## Searching among crystals that contain selenium for a target effective electron mass

The aim here is to identify, among 8 crystals that contain selenium, a crystal whose effective electron mass equals 0.6 mₑ within 0.1 mₑ. Candidates are calculated one after another with PBE+D3(BJ) in VASP.

For each candidate, the minimum direct gap has been determined in earlier calculations. These values are collected below.

| candidate | minimum direct gap (eV) |
|---|---|
| Ga3In9TeSe6S5 (P31m) | 0.6 |
| InBiSe3 (P2_1/m) | 0.5 |
| CaSbSe3 (R-3) | 1.3 |
| Ga6In2Te3Se5 (P3m1) | 0.3 |
| Hf5SeS9 (P3m1) | 1.3 |
| ZrHfSe2S2 (P2/m) | 0.6 |
| Ga6TeSe2S3 (Cm) | 1.0 |
| WMoTe2SeS (Pmn2_1) | 0.7 |

Previous results for crystals that contain selenium indicate that the effective electron mass is mostly larger where the minimum direct gap is larger. This relation informs the selection. WMoTe2SeS is calculated first and gives 0.4 mₑ. This result is too low, so a crystal with a larger minimum direct gap is taken next: Ga6TeSe2S3, with a minimum direct gap of 1.0 eV. It gives 0.2 mₑ. Against the expected tendency, Ga6TeSe2S3 lies further from the target than before. The minimum direct gap evidently does not determine the outcome on its own, and the search proceeds. Being too low, this value points to a crystal with a larger minimum direct gap. CaSbSe3, with 1.3 eV, is calculated next and gives 0.6 mₑ. The result matches the target of 0.6 mₑ, so this crystal is the one sought.